### Screening crystals that contain germanium by mean nearest-neighbour distance

We calculate the mean nearest-neighbour distance of 13 crystals that contain germanium one by one with vdW-DF3-opt1 in Quantum ESPRESSO 7.5 until one reaches 2.67 Å within 0.01 Å.

Each candidate comes with a known mean atomic mass, listed below.

| candidate | mean atomic mass (u) |
|---|---|
| Sc2GeTe (R-3m) | 73 |
| TaNb2Ge6 (C222) | 89 |
| NiGe2 (fluorite) | 68 |
| InGeTe3 (P-31m) | 114 |
| ZrCoGe2 (P4/nmm) | 74 |
| WGe2 (I4/mmm) | 110 |
| ZrNiGe2 (P4/nmm) | 74 |
| W4SiGe7 (Imm2) | 106 |
| MoSiGe (P3_212) | 66 |
| MgAg2GeSe4 (I-4) | 79 |
| GeBi2Te4 (I-4m2) | 143 |
| Ga4SiGeSe2 (I-4) | 67 |
| LaAlGe (P-6m2) | 80 |

Among crystals that contain germanium, a higher mean atomic mass mostly goes with a larger mean nearest-neighbour distance, according to earlier results. The search uses this to pick candidates. First we calculate W4SiGe7 and obtain 2.65 Å. To bring the value up, we take WGe2, a crystal with a higher mean atomic mass of 110 u. The result is 2.67 Å. The result identifies this crystal as the one sought, which completes the search.